The search covers 10 crystals of space group P3m1 that contain sulfur for a band gap of 1.486 eV ± 0.060 eV. Each candidate is calculated separately with PBE in GPAW 26.7.0. Crystal structures were relaxed beforehand with r2SCAN.

The candidates, with their known mean atomic mass:

| candidate | mean atomic mass (u) |
|---|---|
| MgCd2CuS4 | 55 |
| Zn4CdS5 | 53 |
| MgZn5Se3S3 | 57 |
| Hg2SeS | 128 |
| Cd6SeS5 | 76 |
| HgPb3S4 | 119 |
| Cd3Pb3SeS5 | 100 |
| Hg6SeS5 | 120 |
| MgCd2SnS4 | 62 |
| Zn6SeS5 | 53 |

For crystals of space group P3m1 that contain sulfur, earlier results link a higher mean atomic mass to a smaller band gap in most cases. This trend guides which candidate comes next.

1. The first candidate is MgCd2CuS4, with a band gap of 0.000 eV.
2. Zn4CdS5 follows, chosen for its lower mean atomic mass of 53 u. Result: 1.468 eV.

The result lies within the tolerance, so the search stops at this crystal.